We want to find which of 9 sheets that contain sulfur has an effective hole mass of 3.558 mₑ, within 0.100 mₑ. We calculate the effective hole mass for one candidate at a time with r2SCAN+D3(BJ) in GPAW.

From earlier calculations, I already know the band gap of every candidate:

```
candidate,form,band gap (eV)
Hf3SeS5,single layer,1.513
MoTeS,single layer,1.102
PtSnSe2S2,single layer,1.457
Ga2TeS,2 layers,0.840
Ga4Se3S,2 layers,2.115
Hf2Se3S,3 layers,0.876
SnS2,5 layers,1.849
Hf2SnS6,2 layers,1.361
GaInS2,single layer,2.459
```

To choose the next candidate, I rely on earlier results for sheets that contain sulfur: those with a larger band gap mostly have a larger effective hole mass.

For the first candidate, Ga2TeS, we obtain 0.192 mₑ.

To raise the result, we look for a crystal with a larger band gap. Ga4Se3S, at 2.115 eV, gives 3.302 mₑ.

With the result below the target, we turn to a larger band gap. The candidate GaInS2 has a band gap of 2.459 eV and gives 3.505 mₑ.

The search stops here, after three runs, because this crystal meets the target closely enough.